# Biaxial strain in the (0001) plane required for a target density of WS2 (R3m)

The biaxial strain in the (0001) plane is sought at which WS2 (R3m) has a density of 8.36 g/cm³ within 0.02 g/cm³. Each run is a PBE+D3(BJ) calculation in GPAW. Runs can be performed at -3.6, -2.4, -1.2 and 0 % and at no other setting.

The first run, at 0 %, gives 7.91 g/cm³.
Because stretching a crystal usually lowers its density, a value that is too low calls for a move to -2.4 %. That setting gives 8.20 g/cm³.
By a straight line through the last two results, the target lies at about -3.7 %. Run at the nearest setting, -3.6 %: 8.36 g/cm³.
The target 8.36 g/cm³ is met within the tolerance, which ends the search after three runs.